### The mean nearest-neighbour distance of RuO2 (rutile) as a function of the pressure

To find out at which pressure the mean nearest-neighbour distance of RuO2 (rutile) equals 1.9221 Å to within 0.0009 Å, a series of PET-OMAD-S calculations was run in UPET 0.3.1. Only the settings 0, 1.5, 3 and 6 GPa were available for the runs.

Starting at 3 GPa, the calculation returns 1.9305 Å.

Physics gives a clear hint here: pressure usually brings the atoms closer together. With the value too high, the next setting to try was 6 GPa, and it produced 1.9222 Å. This meets the target: at 6 GPa the result is 1.9222 Å, after two runs in total.